### Selection of a crystal by electron affinity from films that contain yttrium

Calculations with LDA in GPAW 26.7.0 were made for one candidate after another, to find among 8 films that contain yttrium one with an electron affinity of 4.326 eV within 0.100 eV. The geometries used here came from an earlier relaxation with PBE.

Before the search, the band gap of each candidate was known from earlier calculations. The values were these.

| candidate | crystal structure | film | band gap (eV) |
|---|---|---|---|
| YSc2InN4(110) | – | 10 Å, In at the surface | 0.368 |
| YTeF(100) | P4/nmm | 8.1 Å | 1.337 |
| YScInN3(110) | – | 10 Å, Y at the surface | 0.691 |
| CsKY2F8(11-20) | – | 8 Å, Cs at the surface | 6.302 |
| YNbO4(001) | P2/c | 8.0 Å | 3.293 |
| KYF4(11-20) | – | 8 Å, K at the surface | 6.314 |
| Y2Te2O(11-20) | P-6m2 | 8.0 Å | 0.819 |
| YSc2AlN4(110) | – | 10 Å, Al at the surface | 0.329 |

Earlier results for films that contain yttrium had shown that those with a larger band gap mostly had a smaller electron affinity. This guided the choice of candidates.

1. The search started with YTeF(100), for which the result was 3.870 eV.
2. A result that low called for a smaller band gap. The next candidate, YSc2InN4(110), with a band gap of 0.368 eV, gave 4.270 eV.

YSc2InN4(110) gave 4.270 eV, which met the target of 4.326 eV, and the search ended after two runs.